For CuAg5Sn2 (Pmm2), we searched for the strain along [100] under uniaxial stress yielding a uniaxial stress of 0.9 GPa within 0.2 GPa, with each run calculated at the r2SCAN level in the unnamed code. Runs can be carried out only at -3, -1.5, +1.5 and +3 %, with no intermediate settings.

We began at -1.5 %, which yields -1.1 GPa.

So far the value is too low. It is known that more stretching needs more tensile stress, and the search therefore continues with +3 %, for which we obtain 1.9 GPa.

The linear estimate based on the last two runs is about +1.5 %, and the closest setting that can be used, +1.5 %, gives 1.0 GPa.

This value is within the tolerance, so the search ends after three runs.